# A target longitudinal speed of sound among crystals that contain zinc

The task is to find, among 11 crystals that contain zinc, a crystal whose longitudinal speed of sound is 3.427 km/s to within 0.080 km/s. Candidates are computed one by one with Stillinger-Weber in LAMMPS. For reference, the table below lists the volume per atom of every candidate, taken from earlier calculations.

| candidate | structure | volume per atom (Å³) |
|---|---|---|
| ZnHg4Se5 | R3m | 26.9 |
| ZnHg2Te3 | P3m1 | 31.8 |
| Zn4TeSeS2 | P-4m2 | 23.0 |
| ZnCdHg4Se6 | Cm | 27.1 |
| Zn2CdSe3 | P3m1 | 24.3 |
| ZnHgTeSe | R3m | 27.7 |
| ZnCd3TeSe2S | Amm2 | 27.0 |
| Zn5Cd5Te8S2 | Cm | 29.1 |
| Zn5HgTe3S3 | P3m1 | 25.0 |
| Zn4TeSe3 | Pmm2 | 24.3 |
| CdZnS2 | P3m1 | 22.2 |

Among crystals that contain zinc, a larger volume per atom has mostly gone together with a lower longitudinal speed of sound in earlier results, and we use this to choose.

For the first candidate, Zn4TeSe3, the calculation gives 4.646 km/s.

The value exceeds the target, so we turn to a crystal with a larger volume per atom. For ZnHgTeSe, at 27.7 Å³, the result is 3.381 km/s.

This result is within the tolerance of the target value, so the search stops, having needed two runs.